For Ti3Ga (P6_3/mmc), I searched for the biaxial strain in the (0001) plane that brings the strain normal to the plane to 0.402 % ± 0.100 %. All runs used PET-OMat-S in UPET. The available settings are limited to -1.5, -0.75, +0.75 and +1.5 %, and I have no runs at any other value.

The first run, at +0.75 %, gave -0.797 %.

At this point the result is too low. I know that a crystal that is stretched in a plane usually gets thinner across it, so the next setting to try is -0.75 %. It gave 0.388 %.

The result lies within the tolerance of the target, so no further runs are needed.